The question is at which pressure the basal-plane Drude plasma energy of Pt2Si (I4/mmm) equals 6.115 eV, to within 0.004 eV. It is answered by PBEsol calculations carried out in GPAW. Runs are available only at the following settings: 0, 2, 4, 6 and 8 GPa.

Run 1, at 0 GPa: 6.032 eV. The initial run, at the outermost available setting, gave a value that is too low. One side of the range is left. 2 GPa is tried next and yields 6.044 eV.

The target has not yet been reached in the direction of the last step, so the setting is moved further, to 4 GPa. Result: 6.063 eV. A straight line through the last two runs reaches the target at about 9.5 GPa. The nearest available setting is 8 GPa, which gives 6.114 eV. The result agrees with the target of 6.115 eV within the tolerance. The search is complete after four runs.